The question is which of 15 crystals that contain magnesium has an elastic constant C12 of 30.22 GPa, within 5.00 GPa. The elastic constant C12 is calculated for one candidate at a time with PBEsol in VASP 6.6.1.

For each candidate, the table below lists the formation energy from earlier calculations.

| candidate | formation energy (eV/atom) |
|---|---|
| NaNdMgHg (F-43m) | −0.13 |
| Mg5HgO6 (P-6m2) | −2.24 |
| Mg3Zn2O5 (R-3m) | −2.25 |
| MgSb2O6 (P-42_1m) | −1.75 |
| BaMgSi (P4/nmm) | −0.44 |
| SrMg2InSn (I4mm) | −0.42 |
| Mg6TeSe3S2 (P3m1) | −1.19 |
| MgAg2C2O6 (R-3) | −1.36 |
| MgZnCd2O4 (P3m1) | −1.52 |
| MgHfSe3 (R-3) | −1.24 |
| MgTiSe3 (R-3) | −1.09 |
| SrMg2AsP (P3m1) | −0.96 |
| Mg6WSO12 (R-3) | −2.37 |
| Mg3ZnO4 (Pm-3m) | −2.47 |
| Mg3Zn2CdO6 (P31m) | −2.02 |

The choice is guided by earlier results for crystals that contain magnesium. In these, crystals with a higher formation energy mostly have a lower elastic constant C12.

The calculation for BaMgSi, the first candidate, gives 10.84 GPa.

The result is below the target. I turn to a crystal with a lower formation energy, SrMg2AsP (−0.96 eV/atom), which gives 33.07 GPa.

So this is the crystal that fits the target of 30.22 GPa. The search ends after two runs.